## Finding a target formation energy among crystals that contain mercury

Which of 11 crystals that contain mercury has a formation energy of -0.184 eV/atom, within 0.010 eV/atom? We calculate the formation energy for one candidate at a time, with LDA in CP2K.

The table shows the mean nearest-neighbour distance for each candidate. These values come from earlier calculations.

\begin{tabular}{lr}
\hline
candidate & mean nearest-neighbour distance (Å) \\
\hline
Cd5HgTe6 (Cm) & 2.793 \\
HgGeSb2Te5 (P3m1) & 2.982 \\
Al2HgTe4 (P-42m) & 2.655 \\
HgPbTe2 (P3m1) & 2.859 \\
Zn3HgTe2Se2 (P3m1) & 2.518 \\
Zn2CdHgTe4 (P3m1) & 2.663 \\
Hg5Te4S (Imm2) & 2.686 \\
Al3Hg5 (C2) & 2.733 \\
CdHgTeSe (P4/mmm) & 2.901 \\
Zn2HgSe3 (I2\_12\_12\_1) & 2.491 \\
HgS (P3\_121) & 2.647 \\
\hline
\end{tabular}

The mean nearest-neighbour distance helps us here. In earlier results for crystals that contain mercury, crystals with a larger mean nearest-neighbour distance mostly also had a higher formation energy.

1. First we calculate Zn3HgTe2Se2. Its formation energy is -0.398 eV/atom.
2. The value is below the target. Next comes Al3Hg5, whose mean nearest-neighbour distance is larger at 2.733 Å. The result is 0.070 eV/atom.
3. Linear estimate puts the mean nearest-neighbour distance at about 2.616 Å, so HgS (2.647 Å) is next. It gives -0.185 eV/atom.

With this crystal the search is complete.